For Ti3GeO8 (R3m), we look for the biaxial strain in the (0001) plane that brings the minimum direct gap to 3.493 eV, within 0.002 eV. The runs are done with LDA in CP2K 2026.2. Runs can only be done at 0, +1.2, +2.4 and +3.6 %. Nothing in between is available.

The search begins at 0 %, with a result of 3.498 eV.

With the first run at an extreme setting giving too high a value, there was only one way to go, and +1.2 % was run next, giving 3.492 eV. This meets the tolerance, which ends the search after two runs.